Finding the pressure that gives MgTiO3 (R-3c) a chosen density

The question is what pressure brings the density of MgTiO3 (R-3c) to 4.08 g/cm³, give or take 0.01 g/cm³. It is settled by rigid-ion Morse calculations in LAMMPS 22 Jul 2025. Calculations are limited to 0, 3, 6 and 12 GPa.

The first run, at 0 GPa, gives 3.86 g/cm³. The value so far is too low. Since pressure raises the density, the next setting is 6 GPa, on the side this points to. It gives 3.97 g/cm³.

Drawing a straight line through the last two results puts the target near 12.0 GPa. At 12 GPa, the nearest available, the value is 4.08 g/cm³. That meets the target of 4.08 g/cm³ within the tolerance, so no further runs are needed.